## Searching crystals of 5 elements for a target band gap

Find one of 11 crystals of 5 elements whose band gap is 0.77 eV, within 0.10 eV. You compute the candidates one after another using LDA in GPAW.

You start from the known mean atomic masses of the candidates, listed below.

```
candidate              mean atomic mass (u)
SrCa3Zn2W2O12 (P1)                    44.91
MgZnCd4Se5S (Pm)                      80.52
KBaZrNbO6 (F-43m)                     45.66
BaCaScTaO6 (F-43m)                    49.93
ZnCd3TeSe2S (Amm2)                    90.03
Sc4ZrHfSi2O14 (Cm)                    33.17
MgZnGaAgS4 (I-4)                      49.44
BaSrTaAlO6 (F-43m)                    52.89
Sr4Cr2WMoO12 (I4/mmm)                 46.31
Ga2In2SbAs2P (Pmm2)                   83.96
SrHfTiPbO6 (F-43m)                    61.72
```

Among crystals of 5 elements, those with a higher mean atomic mass mostly have a smaller band gap in earlier results, and this guides our choice.

1. First you compute SrHfTiPbO6 and get 2.62 eV.
2. The value is too high. Next is Ga2In2SbAs2P, whose mean atomic mass of 83.96 u is higher, and the result is 0.00 eV.
3. A linear estimate from the last two results points to a mean atomic mass near 77.42 u. The closest remaining candidate is MgZnCd4Se5S (80.52 u), which yields 0.77 eV.

That matches the target of 0.77 eV, and the search ends after three runs.